Which of 14 crystals of space group C2 has a formation energy of -2.65 eV/atom, to within 0.10 eV/atom? Candidates are calculated one after another with PBE in VASP. For each candidate, the volume per atom is available from earlier work and appears in the table below.

| candidate | volume per atom (Å³) |
|---|---|
| HfSi2O6 | 16.201 |
| Al5Sb2As2P | 25.381 |
| CoCu2SnTe4 | 28.370 |
| BaZn3Pb2O6 | 16.640 |
| LuInSi2O7 | 12.686 |
| AlIn4Sb2As3 | 30.876 |
| Sn3TeSeS | 29.032 |
| NaGaP2S7 | 25.443 |
| Li2TaNbO6 | 12.539 |
| GaIn10Pb | 27.397 |
| Zr3Si2GeN8 | 12.413 |
| Cd4IN6Cl | 15.534 |
| Al2GaInSb2As2 | 28.156 |
| LaTa2AlO8 | 13.505 |

For crystals of space group C2, previous results show a tendency for the formation energy to be higher where the volume per atom is larger. This is used to guide the search.

Calculated first, BaZn3Pb2O6 gives a formation energy of -1.44 eV/atom.

With the value too high, Li2TaNbO6 is chosen next for its smaller volume per atom of 12.539 Å³. The calculation returns -2.63 eV/atom.

This lies within the tolerance around the target of -2.65 eV/atom, so this crystal is the one sought. The search required two runs.